This workflow searches for the biaxial strain in the (0001) plane that brings the volume per atom of Li6BiSb (R-3m) to 18.148 Å³ (tolerance 0.030 Å³). Each run is an r2SCAN calculation in GPAW 26.7.0. Calculations can be carried out only at -0.5, 0, +0.5 and +1 %, so any answer is restricted to these settings.

At 0 %, the initial run yields 18.320 Å³.
Because stretching a crystal usually gives it more volume and the current value is too high, the workflow selects −0.5 % as the next setting. It returns 18.140 Å³.
As this falls within the tolerance, the search is complete after two runs.
By interpolation, the setting giving exactly 18.148 Å³ is about −0.478 %.